The task is to find the isotropic strain at which InAs (zinc blende) has a pressure of 5.02 GPa, within 0.30 GPa, using r2SCAN calculations in the unnamed code. Runs are possible at -3, -2.5, -2, -1.5, -1 and -0.5 %, and at no other settings.

At -2 %, the starting point, the result is 3.99 GPa. The result so far is too low, and physics points the way: compressing the lattice raises the pressure. Moving accordingly to -3 % gives 6.48 GPa. A linear estimate puts the target at about -2.41 %. With -2.5 % as the closest available setting, the calculation returns 5.19 GPa. That meets the target within the tolerance, so no further runs are needed.